For BaZr3Pb2O9 (Amm2), the strain along [100] under uniaxial stress is varied until the minimum direct gap is 5.66 eV within 0.01 eV. Each run is a GLLB-SC calculation in GPAW. These calculations use structures previously relaxed with PBEsol. The settings open to us are limited to 0, +1, +2 and +3 %.

First run at 0 % gives 5.79 eV.

The first run used an extreme setting and gave a value that is too high, so only settings on one side remain. Next is +2 %, which gives 5.71 eV.

Following a straight line through the last two runs, about +3.2 % should hit the target. At +3 %, the nearest setting available, the result is 5.66 eV.

The search ends with this run, as the result lies within the tolerance.

Runs described so far, listed in the order made:

| strain (%) | minimum direct gap (eV) |
|---|---|
| 0 | 5.79 |
| 2 | 5.71 |
| 3 | 5.66 |